**Finding the pressure at which Zn3SO2 (Imm2) has the wanted mean nearest-neighbour distance**

For Zn3SO2 (Imm2), the task is to tune the pressure until the mean nearest-neighbour distance is 2.0315 Å, within 0.0030 Å. Each setting is calculated with PBE in VASP. Only the settings 0, 3, 6 and 12 GPa are available for runs.

The search begins at 0 GPa, with a result of 2.0621 Å. Our current value was too high. Physics helps here: pressure usually brings the atoms closer together. That fixes the side of the next setting, 3 GPa, and the run there gave 2.0452 Å.

Drawing a straight line through the last two results puts the target at roughly 5.4 GPa. The next run was therefore at 6 GPa, the nearest available setting, and gives 2.0301 Å. This lies close enough to the target value of 2.0315 Å, so no further runs are needed.